Finding the biaxial strain in the (001) plane that gives Ba2ZrTiO6 (Fm-3m) a chosen band gap

Which biaxial strain in the (001) plane gives Ba2ZrTiO6 (Fm-3m) a band gap of 2.642 eV? We accept any result within 0.008 eV. To find out, we run r2SCAN calculations in the unnamed code. Only the following settings can be chosen for a run: -2, -1, 0, +1 and +2 %.

The first run is at -1 %. It gives 2.812 eV. The target is lower than this. With only one run, the direction is unknown. So we also calculate at +1 %, which yields 2.726 eV. The last two runs define a straight line. That line hits the target near +3.0 %. We run at +2 %, the nearest setting, and obtain 2.646 eV. This is within the tolerance. So the search stops here.

Every run we made so far appears in the table below. The runs are listed from first to last.

| strain (%) | band gap (eV) |
|---|---|
| -1 | 2.812 |
| 1 | 2.726 |
| 2 | 2.646 |